The question: at which pressure does the lattice parameter a of Fe2CoO4 (spinel) reach 8.284 Å, within 0.004 Å? Calculations with rigid-ion Morse in LAMMPS 22 Jul 2025 answer it. Only the settings 0, 1.5, 3 and 6 GPa are open to us.

The starting point is 0 GPa. There the value is 8.326 Å.

At this point the value is too high. A known fact helps here: pressure usually shortens the lattice parameters. It points the search toward 1.5 GPa. The value for 1.5 GPa is 8.303 Å.

A linear estimate from the last two runs points to about 2.7 GPa. The closest setting we can use is 3 GPa. The result there is 8.281 Å.

The result is close enough to 8.284 Å. The search is complete after three runs.